Which of 12 crystals of space group Pm that contain phosphorus attains a formation energy of −0.3394 eV/atom, within a tolerance of 0.0100 eV/atom? Candidates are calculated in turn, at the PBE level in VASP.

The mean atomic mass is already known for every candidate and is listed in the following table.

```
candidate   mean atomic mass (u)
AlIn3AsP3                  67.41
Si5GeP2N6                  25.65
AlGaIn3P5                  59.60
K2CdPbSbP                  91.76
AlGa4In3P8                 56.13
Al2AsP                     39.96
Ga4SbAs2P                  72.68
Ni12AsP2                   56.08
Al2SbP                     51.67
Ge3P2N2                    43.98
Ga3InSb2P2                 78.68
Al6Sb2AsP3                 47.77
```

Earlier results for crystals of space group Pm that contain phosphorus show that those with a higher mean atomic mass mostly have a higher formation energy, and this guides the choice of candidate.

First in line is Ga4SbAs2P, with a calculated formation energy of −0.2847 eV/atom. The next candidate, AlIn3AsP3, has a lower mean atomic mass, namely 67.41 u, since the last result was too high. Its value is −0.3064 eV/atom. A straight line through the last two results puts the target at a mean atomic mass of about 59.40 u. Of the remaining candidates, AlGaIn3P5 comes nearest (59.60 u), and it gives −0.3254 eV/atom. Of the candidates not yet calculated, Al2SbP, with a mean atomic mass of 51.67 u, lies nearest to the linear estimate of 53.85 u. It gives −0.3407 eV/atom. This is the crystal that was sought, and the search ends after four runs.